**Choosing the biaxial strain in its plane for a desired mean nearest-neighbour distance in GaInSeS (single layer)**

Using r2SCAN+D4 as run in VASP, calculations are performed for GaInSeS (single layer) at several values of the biaxial strain in its plane until its mean nearest-neighbour distance lies within 0.002 Å of 2.512 Å. Only the settings -1.5, 0, +1.5 and +3 % are available for the runs.

The search begins at 0 %, where the result is 2.496 Å.

Stretching a crystal usually moves its atoms apart, as is known from physics. With the current value too low, this fixes the side on which the next setting lies, and +1.5 % was therefore run. Its result was 2.511 Å.

With this result the target of 2.512 Å is met within the tolerance, and the search ends.